Aim of this experiment: find, among 14 crystals of space group P4mm, one with a mean nearest-neighbour distance of 2.624 Å (tolerance 0.030 Å). Method: PBE in VASP, one candidate after the other. Before the search, the mean atomic mass of each candidate is available. The values are these:

| candidate | mean atomic mass (u) |
|---|---|
| Na2Tl2PBr | 94.3 |
| Co2Cu2SbAs | 73.6 |
| CrAlInCu | 64.3 |
| FeCu3Sb2 | 81.7 |
| Al3PtRhRu | 80.0 |
| KLuTaAlO6 | 51.8 |
| BaSc2Si2 | 56.7 |
| Zr2Ge2SeO | 70.4 |
| Fe2SeI2O | 76.7 |
| NaHf2BiO6 | 68.5 |
| K2TaNbO6 | 44.8 |
| LaB5P | 32.0 |
| Ti2SnPbO6 | 51.8 |
| Al3Ni3CuPt | 64.5 |

To guide the choice, we rely on a trend seen in earlier results for crystals of space group P4mm: where the mean atomic mass is higher, the mean nearest-neighbour distance is mostly larger as well.

We start with Al3PtRhRu and obtain a mean nearest-neighbour distance of 2.586 Å. We are below the target and go to a higher mean atomic mass: the calculation for FeCu3Sb2, with a mean atomic mass of 81.7 u, yields 2.621 Å. The search is complete: this is the crystal we were after, found after two runs.